At which pressure does the mean nearest-neighbour distance of CdHgTeS (R3m) reach 2.5975 Å, to within 0.0010 Å? Calculations with PBEsol in GPAW 26.7.0 answer the question. The available runs cover 0, 0.5, 1 and 2 GPa and nothing in between.

The first run, at 0 GPa, gives 2.6129 Å. It is known that pressure usually brings the atoms closer together. With the current value too high, the search moves to 1 GPa and obtains 2.5970 Å. The value meets the target of 2.5975 Å within the tolerance. The search is complete after two runs.